At what pressure does the density of Zn2Cd3Sn3O8 (P4mm) reach 6.874 g/cm³, to within 0.060 g/cm³? We answer this with calculations using PBE+D3(BJ) in VASP 6.6.1. Runs are available only at 0, 1, 2, 3 and 4 GPa, and no intermediate settings may be used.

Starting at 0 GPa, we find 6.148 g/cm³. So far the value is too low. Since pressure raises the density, the next setting should lie on the side that corrects this, and we therefore try 1 GPa, which gives 6.400 g/cm³. From a linear estimate through the last two runs, the target should lie near 2.9 GPa. The closest setting on offer is 3 GPa, which gives 6.899 g/cm³. That is close enough to 6.874 g/cm³ to meet the tolerance, and the search is therefore finished.